**Searching among crystals of space group Pmc2_1 for a target band gap**

Among 11 crystals of space group Pmc2_1, we look for one with a band gap of 2.078 eV, within 0.050 eV. Each candidate is calculated in turn, using LDA in Quantum ESPRESSO 7.5. The crystal structures had been relaxed beforehand with a different method, rev-vdW-DF2.

We already have the mean atomic mass for all candidates. These values are listed here.

| candidate | mean atomic mass (u) |
|---|---|
| Ge2SeS | 64 |
| GeSnTe2 | 112 |
| Ge4Se3S | 70 |
| GeSnS2 | 64 |
| WO2F2 | 51 |
| GeSnO2 | 56 |
| GePbS2 | 86 |
| Sn2PI | 99 |
| PbSnS2 | 98 |
| WMoO6 | 47 |
| GeSnSe2 | 87 |

For crystals of space group Pmc2_1, previous results suggest that the band gap is mostly smaller where the mean atomic mass is higher. The choice is guided by this.

The first candidate is Sn2PI, with a band gap of 0.000 eV. Too low. The next candidate, WO2F2, has a lower mean atomic mass (51 u) and gives 2.064 eV. The search is therefore over: this crystal meets the requirement.